Adjustment of biaxial strain in the (0001) plane to reach the required mean nearest-neighbour distance of MgFe4NiO8 (R3m)

For MgFe4NiO8 (R3m), the biaxial strain in the (0001) plane is varied until the mean nearest-neighbour distance equals 1.915 Å within 0.001 Å. Each run is a rigid-ion Morse calculation in LAMMPS 22 Jul 2025. Only the settings -2.4, -1.6, -0.8 and 0 % can be run.

Starting at 0 %, the calculation gives 1.927 Å. Status: too high. Because stretching a crystal usually moves its atoms apart, the search moves to −1.6 %, which yields 1.915 Å. This satisfies the tolerance, so no further runs are needed. Total: two runs.